Calculations with optB88-vdW in CP2K 2026.2 are used to find a share of Sn replaced by Si for Li2SnF6 (P321). At that setting, the band gap should equal 5.869 eV within 0.090 eV. Each structure had first been relaxed with a different method, HSE06. Runs are possible at 0, 33.3, 66.7 and 100 %, and at no other setting.

A first calculation at 100 % yields 8.485 eV. The value from the first run is too high. That run used the outermost setting, so nothing lies further in that direction. We therefore turn to 66.7 %, and obtain 6.287 eV. The last step went the right way, but not far enough. The next run is at 33.3 %, further on. It gives 5.862 eV. The run at 33.3 % gives 5.862 eV, which meets the target of 5.869 eV. This required three runs. By interpolation, the setting for exactly 5.869 eV is about 33.9 %.